## NbCuO3 (R-3c): adjusting strain along [1-100] under uniaxial stress to reach a set band gap

We looked for the strain along [1-100] under uniaxial stress at which NbCuO3 (R-3c) has a band gap of 0.33 eV, to within 0.01 eV, using LDA in Quantum ESPRESSO. The possible settings were -3.6, -2.4, -1.2 and 0 %, and runs were restricted to these.

A first run was made at 0 % and gave 0.38 eV.
After the first run at the end of the range gave too high a value, the only settings left were on one side of it. We ran -1.2 % next. The result was 0.33 eV.
The value was within the tolerance, so we stopped after two runs.